Which of 11 crystals that contain germanium has a minimum direct gap of 1.73 eV, within 0.20 eV? You calculate the minimum direct gap for one candidate at a time with LDA in ABINIT. You start from structures that were already relaxed with r2SCAN. The mean atomic mass is known for all candidates and appears in the following table.

| candidate | mean atomic mass (u) |
|---|---|
| SiGeSn2Se4S4 (C2) | 65.2 |
| GeTe (R3m) | 100.1 |
| Li4GeCO6 (C2) | 17.4 |
| CsGeBr3 (cubic perovskite) | 89.1 |
| GeTe (rock salt) | 100.1 |
| GeC (zinc blende) | 42.3 |
| Si3GeO8 (P3) | 23.7 |
| SiGe4SnN8 (Pm) | 39.2 |
| ZrGe3O8 (P-4m2) | 36.4 |
| GeO2 (P6_222) | 34.9 |
| TiSi2GeO8 (P-1) | 25.4 |

The choice follows a trend from earlier results for crystals that contain germanium. Where the mean atomic mass is higher, the minimum direct gap is mostly smaller.

1. You start with GeC, which gives 3.44 eV.
2. Too high, so you choose CsGeBr3, whose mean atomic mass is higher at 89.1 u. The calculation gives 0.55 eV.
3. From a linear estimate, the target sits at a mean atomic mass of about 70.0 u. SiGeSn2Se4S4, with 65.2 u, is the nearest candidate left and gives 1.70 eV.

The value is close enough to 1.73 eV, so this crystal is the answer.